## Step by step: choosing the biaxial strain in the (0001) plane for a wanted maximum zone-centre phonon frequency without LO shift in In2CS (P3m1)

The task was to find the biaxial strain in the (0001) plane that brought the maximum zone-centre phonon frequency without LO shift of In2CS (P3m1) to 526.9 cm⁻¹, within 0.4 cm⁻¹. Each run was a PBEsol calculation done in VASP. We could only run calculations at -1, 0, +1 and +2 %, so we limited the search to these settings.

We started at -1 % and got 533.1 cm⁻¹. We had started at one end of the range, and the result there was already too high. Because no setting lay further out on that side, the search could only continue in the other direction. The next run used 0 % and returned 529.7 cm⁻¹. Using a linear estimate from the last two runs, we expected the target at about +0.8 %. The run at +1 %, the nearest available setting, gave 526.9 cm⁻¹. That was close enough, and the search ended here.